# Finding the biaxial strain in the (11-20) plane that gives VPbS2 (P6_3/mmc) a target density

The question addressed here is what biaxial strain in the (11-20) plane gives VPbS2 (P6_3/mmc) a density of 7.100 g/cm³, to within 0.020 g/cm³. Each step is a calculation with PBEsol, carried out in Quantum ESPRESSO. The available settings are limited to -3, -2, -1 and 0 %.

A first calculation at 0 % returns 6.877 g/cm³. It is known that stretching a crystal usually lowers its density. As the value at this point was too low, −2 % was chosen next and returned 7.086 g/cm³. The result at −2 %, 7.086 g/cm³, is within tolerance. In total, two runs were needed.